This search looks among 8 crystals of space group I-4m2 that contain sulfur for one with a Young's modulus of 61.6 GPa, within 1.0 GPa. Candidates are calculated one by one with PET-OMat-S in UPET. The mean nearest-neighbour distance of every candidate is known from earlier calculations. We list them below.

```
candidate   mean nearest-neighbour distance (Å)
Be2Cd3TeS4                               2.3744
MgCd4S5                                  2.5402
Zn5Se2S3                                 2.4009
Cd3SeS2                                  2.5954
Zn3SeS2                                  2.3869
Zn2CdSe2S                                2.4724
Zn2Cd3TeS4                               2.4969
Hg3SeS2                                  2.6228
```

We choose candidates using a trend in earlier results for crystals of space group I-4m2 that contain sulfur. In these, the Young's modulus is mostly lower when the mean nearest-neighbour distance is larger.

The search begins with MgCd4S5. Its Young's modulus is 49.2 GPa. Too low. A crystal with a smaller mean nearest-neighbour distance is next. Zn2CdSe2S has 2.4724 Å and gives 62.2 GPa. This matches the target of 61.6 GPa. The search stops with this crystal.